The density of NaNO3 (R-3c) is to be brought to 2.250 g/cm³, within 0.006 g/cm³, by adjusting the biaxial strain in the (0001) plane. Each run is a PET-OMAD-S calculation in UPET 0.3.1. The available runs are limited to the settings -2.4, -1.2, 0, +1.2 and +2.4 %.

The initial run is made at +1.2 % and gives 2.233 g/cm³.

The search has so far produced a value that is too low. Because stretching a crystal usually lowers its density, it proceeds to 0 %, where the result is 2.262 g/cm³.

Between the adjacent settings 0 % and +1.2 % the result passes through the target of 2.250 g/cm³, but neither value is within the tolerance. The best available is 0 %, at 2.262 g/cm³. By linear interpolation the target would be reached at about +0.5 %.